## Data on crystals that contain bismuth: selection by mean nearest-neighbour distance

A crystal with a mean nearest-neighbour distance of 3.0462 Å, to within 0.0400 Å, is to be found among 11 crystals that contain bismuth. Each candidate is calculated in turn with MACE-MPA-0+D3(BJ) in MACE.

For all candidates, the mean atomic mass is known beforehand. The values are listed below.

| candidate | structure | mean atomic mass (u) |
|---|---|---|
| CdBiS2Br | C2/m | 93.08 |
| Al3BiO6 | Cm | 38.59 |
| Bi2TeO6 | Cmce | 71.28 |
| LaBiSe2O | P4/nmm | 104.37 |
| Ga2BiN3 | Imm2 | 65.07 |
| AgBiH4O4 | P2/m | 38.49 |
| Sr2ScBiO6 | R-3 | 52.52 |
| Bi2Sb2Te5S | Pm | 133.15 |
| YBiTe3 | R3m | 136.14 |
| ZrPbBi2O6 | R3 | 81.24 |
| ScAlBi2O6 | R3m | 58.59 |

The choice was guided by earlier results for crystals that contain bismuth, in which the mean nearest-neighbour distance is mostly larger where the mean atomic mass is higher. The search begins with AgBiH4O4, which gives 1.2619 Å. A crystal with a higher mean atomic mass is required, as the last value is too low. YBiTe3, whose mean atomic mass is 136.14 u, yields 3.0362 Å. The target of 3.0462 Å is matched within the tolerance by this crystal, and the search was closed after two runs.